# A band gap to order: choosing from crystals of space group I4/mmm that contain oxygen

I had 12 crystals of space group I4/mmm that contain oxygen and wanted one with a band gap of 3.619 eV, give or take 0.200 eV. Using HSE06 in the unnamed plane-wave code, I calculated the band gap for one candidate after another.

Before choosing, it helps to look at the mean nearest-neighbour distance of the candidates, which earlier calculations have already supplied. The table below gathers them.

| candidate | mean nearest-neighbour distance (Å) |
|---|---|
| Sr3Al2O6 | 2.0330 |
| SrO2 | 1.8464 |
| La2PO2 | 2.5699 |
| La2YO2 | 2.6970 |
| Ba2IrO4 | 2.2077 |
| Bi2SeO2 | 2.5027 |
| Ba2SnO4 | 2.2289 |
| Lu2NiO4 | 2.0006 |
| Ca4As2O | 2.5738 |
| BaO2 | 1.8722 |
| Sr3Ru2O7 | 2.1115 |
| La2MoO2 | 2.6456 |

To pick the next candidate, I leaned on a pattern seen in earlier results for crystals of space group I4/mmm that contain oxygen: where the mean nearest-neighbour distance is larger, the band gap is mostly smaller.

First up is Bi2SeO2, with a band gap of 1.131 eV. The result is below the target, so I picked Sr3Al2O6, whose mean nearest-neighbour distance is smaller at 2.0330 Å. It gives 3.677 eV. That meets the target of 3.619 eV, so this crystal is the one.